The search covers 12 point defects in crystals that contain chlorine, with the goal of a defect formation energy of 4.176 eV to within 0.200 eV. Candidates are calculated one by one with PBEsol as implemented in the unnamed plane-wave code.

From earlier calculations, the maximum shift of a host atom is known for every candidate. The values are shown below.

| candidate | crystal structure | defect | max. shift of a host atom (Å) |
|---|---|---|---|
| K3I2Cl | C2/m | Cl vacancy, +2.4% biaxial strain in the (11-20) plane, cell of 23 atoms | 0.126 |
| Cs3Rb3IBr2Cl3 | Cmm2 | Cl vacancy (next to 2 Br, 4 Cl, 4 Cs and 4 Rb), cell of 35 atoms | 0.076 |
| Zn3CrAs2Cl2 | Cmm2 | As vacancy, cell of 31 atoms | 0.752 |
| LuInAsCl | – | Cl vacancy, sheet, cell of 35 atoms | 0.023 |
| Rb2SbCl6 | Fm-3m | Cl vacancy, cell of 35 atoms | 0.310 |
| Cs2PtCl3F3 | Fmm2 | Cl vacancy (site 2 of 2), cell of 35 atoms | 0.183 |
| CdHClO | P6_3mc | H vacancy, cell of 31 atoms | 0.095 |
| KCl | Immm | K vacancy, −1% biaxial strain in the (110) plane, cell of 31 atoms | 0.125 |
| Zr4BrN4Cl3 | – | Br-on-Cl antisite (site 2 of 2), sheet, cell of 36 atoms | 0.033 |
| Li2FeCl4 | Cmmm | Fe-on-Li antisite, cell of 28 atoms | 0.196 |
| AgCl | rock salt | Li interstitial, cell of 33 atoms | 0.835 |
| ScCu2N2Cl | P-6m2 | N vacancy, cell of 23 atoms | 0.873 |

The choice is guided by earlier results for point defects in crystals that contain chlorine, in which a larger maximum shift of a host atom was mostly accompanied by a lower defect formation energy.

1. For the first candidate, the N vacancy in ScCu2N2Cl, the calculated defect formation energy is -0.908 eV.
2. This is too low, so the next candidate should have a smaller maximum shift of a host atom: the Br-on-Cl antisite in Zr4BrN4Cl3, with 0.033 Å. It gives 0.369 eV.
3. Since the result is below the target, a crystal with a smaller maximum shift of a host atom is chosen next. This is the Cl vacancy in LuInAsCl, whose maximum shift of a host atom is 0.023 Å, and its result is 4.313 eV.

This is close enough to the target of 4.176 eV, and the search among the crystals ends here.